The question here is which of 12 films that contain aluminium reaches an ionisation energy of 6.450 eV, give or take 0.100 eV. We calculated the ionisation energy one candidate at a time, using PBE0@PBE in GPAW 26.7.0. The geometries were relaxed first, using PBE, and then kept fixed for these calculations.

For each candidate, the band gap is known from previous calculations:

| candidate | crystal structure | film | band gap (eV) |
|---|---|---|---|
| AlP(10-10) | wurtzite | 13.5 Å | 3.170 |
| YAlO3(11-20) | R-3c | 5.3 Å | 6.275 |
| AlGaIn2N4(11-20) | P3m1 | 6.7 Å | 2.579 |
| AlH3(11-20) | R-3c | 11.2 Å | 3.481 |
| AlGaWO6(100) | P-42_1m | 6.9 Å | 4.628 |
| AlAgSeS(010) | Cc | 8.3 Å | 3.490 |
| Al3PN2(110) | Cmc2_1 | 5.0 Å | 3.528 |
| Al3As2P(11-20) | P3m1 | 6.0 Å | 1.682 |
| AlIn2AsP2(11-20) | P3m1 | 4.2 Å | 3.248 |
| Al2InSb3(11-20) | P3m1 | 9.0 Å | 2.005 |
| AlNO4(100) | I-4 | 4.6 Å | 5.769 |
| Al2SeS(100) | Pmn2_1 | 9.4 Å | 2.433 |

For films that contain aluminium, a larger band gap usually goes along with a higher ionisation energy, based on earlier results. This helped us choose the next candidate.

First we calculated Al3As2P(11-20): 6.245 eV.

The value is below the target, so we picked Al2SeS(100), which has a larger band gap (2.433 eV). Its result is 5.980 eV.

This goes against the rule of thumb: Al2SeS(100) takes us further from the target. Clearly the band gap does not decide everything, so we continued. To go up, the next choice is AlP(10-10), whose band gap of 3.170 eV is larger. It gives 6.504 eV.

This crystal fits the target of 6.450 eV, and the search ends after three runs.